Using PBEsol in GPAW, we calculate the lattice parameter c of CaCu2Si2 (I4/mmm) at several settings of the pressure, looking for the one that gives 9.69 Å within 0.01 Å. Runs are available at 0, 2, 4, 6 and 8 GPa and at no other settings.

We start at 0 GPa and get 9.81 Å.

The value so far is too high. We know that pressure usually shortens the lattice parameters, so the next setting to try is 2 GPa. It gives 9.76 Å.

A straight line through the last two runs reaches the target at about 4.8 GPa. The nearest available setting is 4 GPa, which gives 9.72 Å.

A linear estimate from the last two runs points to about 5.5 GPa. The nearest setting available is 6 GPa, and there the result is 9.69 Å.

This lies within the tolerance, so we are done.

The table below lists every run described above, in the order in which it was made.

```
pressure (GPa)  c (Å)
0                9.81
2                9.76
4                9.72
6                9.69
```